Question: which of 15 crystals of space group Cm has a maximum zone-centre phonon frequency without LO shift of 483.91 cm⁻¹, within 20.00 cm⁻¹? Maximum zone-centre phonon frequency without LO shift was calculated one candidate at a time with MACE-MPA-0 in MACE.

Known beforehand for each candidate is its mean atomic mass:

```
candidate,mean atomic mass (u)
In6PN5,65.83
Ga6PN5,43.28
Y2HfNbO7,51.02
Ni3Sn3Bi,105.88
AlGa4BN6,33.39
Na2TaNbO6,41.58
AlGaIn2S6,51.87
LuAlGa2O6,43.74
BeCu3O4,32.96
Al4Ni3,40.57
Al6PN5,21.91
TaNbP2,83.95
ZrTaNb2N4,64.25
Zn2CdHgS4,71.50
Ni3Cu5,61.73
```

In crystals of space group Cm, the mean atomic mass and maximum zone-centre phonon frequency without LO shift have mostly moved in opposite directions in earlier results: a higher mean atomic mass, a lower maximum zone-centre phonon frequency without LO shift. That is used to pick the next candidate.

1. Starting with Y2HfNbO7, the maximum zone-centre phonon frequency without LO shift comes out as 766.59 cm⁻¹.
2. Since the value is too high, a higher mean atomic mass is needed. Zn2CdHgS4, with 71.50 u, gives 301.93 cm⁻¹.
3. A linear estimate through the last two runs gives about 63.48 u in mean atomic mass. The closest candidate not yet run is ZrTaNb2N4, at 64.25 u. It gives 497.03 cm⁻¹.

This crystal meets the target within the tolerance. Total: three runs.